This part of the data set asks at which biaxial strain in the (0001) plane the mean nearest-neighbour distance of Ru6SiGe2 (P-6) reaches 2.4172 Å, within 0.0020 Å. The answer comes from calculations with PW91 in Quantum ESPRESSO. Calculations exist at -1, -0.5, 0, +0.5 and +1 %. Settings in between were not run.

A first run is made at 0 %. It gives 2.4279 Å. So far the value is too high. It is known that stretching a crystal usually moves its atoms apart. This points to −1 % as the next setting, and the run there gives 2.4078 Å. A straight line through the last two runs reaches the target at about −0.53 %. The nearest available setting is −0.5 %, which gives 2.4177 Å. This meets the target of 2.4172 Å within the tolerance. The search took three runs in total.